We're looking among 9 crystals of space group I-4m2 that contain nitrogen for one with a density of 4.412 g/cm³, to within 0.080 g/cm³. We work through them one by one, using r2SCAN in VASP. We already have the mean atomic mass for every candidate, listed below.

```
candidate   mean atomic mass (u)
TiSiN                      29.99
AlSb2As2N                  72.39
Al2In2BN5                  36.44
TiNbCN                     41.70
AlGa2PN2                   37.57
HfVCN                      63.86
Al2InAs2N                  55.44
Sc3Ge2N3O4                 32.18
LuSc2AlN4                  43.49
```

For crystals of space group I-4m2 that contain nitrogen, a higher mean atomic mass has mostly gone with a higher density in earlier results, so that's a useful guide here. Starting with TiNbCN, the result is 6.601 g/cm³. The value being too high, the search turns to TiSiN, which has a lower mean atomic mass (29.99 u). Its calculated value is 4.407 g/cm³. So the search stops here: this crystal is the one, found after two runs.